### Crystals of space group P6/mmm screened by volume per atom

Task: among 9 crystals of space group P6/mmm, find one with a volume per atom of 12.0 Å³, within 0.3 Å³. The volume per atom is calculated one candidate at a time with PBE in VASP 6.6.1.

For all candidates, the mean atomic mass is available beforehand:

```
candidate    mean atomic mass (u)
AlB2                        16.20
SrCaPt10                   173.21
HoV4B                       63.25
LaNi6Sn6                    92.56
Tl5Ni9B4                    88.52
HfNi6Si2Ge4                 67.49
TmMn3Cd2                    93.09
Lu2Mn3Co4C3                 65.54
TmFe4B                      67.19
```

In earlier results on crystals of space group P6/mmm, mean atomic masses and volumes per atom mostly rise together: a higher mean atomic mass, a larger volume per atom. That guides the choice.

The first candidate is Tl5Ni9B4. Its volume per atom comes out as 13.9 Å³.

To bring the value down, the next candidate has a lower mean atomic mass: Lu2Mn3Co4C3 (65.54 u). It returns 11.3 Å³.

Linear estimate from the last two results: a mean atomic mass near 71.73 u. Of the remaining candidates, HfNi6Si2Ge4, at 67.49 u, comes nearest. Result: 13.1 Å³.

The last result is above the target, so the search moves to a lower mean atomic mass. TmFe4B, with 67.19 u, gives 12.8 Å³.

In total, four runs were made. Following the rule that guided the search, the results point to a mean atomic mass between 65.54 u and 67.19 u. No untried candidate has a mean atomic mass there. The closest one was Lu2Mn3Co4C3, at 11.3 Å³. This ends the search without a match.